**Finding a crystal with a wanted volume per atom among crystals that contain tellurium**

Which of 9 crystals that contain tellurium has a volume per atom of 26.3 Å³, within 0.5 Å³? We compute the volume per atom one candidate at a time with PBEsol+D3 in GPAW 26.7.0. The mean atomic mass is already known for all candidates:

| candidate | structure | mean atomic mass (u) |
|---|---|---|
| TiTe2 | CdI2 type | 101.02 |
| SiTe2 | CdI2 type | 94.43 |
| HgTe | Cmcm | 164.09 |
| TiTeSe | P3m1 | 84.81 |
| SnTe | rock salt | 123.16 |
| PdTe | NiAs type | 117.01 |
| BiTeBr | P3m1 | 138.83 |
| PbTe | rock salt | 167.40 |
| PtTeSe | P3m1 | 133.88 |

Among crystals that contain tellurium, a higher mean atomic mass has mostly gone with a larger volume per atom in earlier results. The choice follows this.

Starting with PbTe, the volume per atom comes out as 32.5 Å³.

Above the target, hence PtTeSe next, whose mean atomic mass of 133.88 u is lower. Result: 20.9 Å³.

Too low. Next is HgTe, with the higher mean atomic mass of 164.09 u, giving 26.0 Å³.

That matches 26.3 Å³ within tolerance, and this crystal is the one looked for, found after three runs.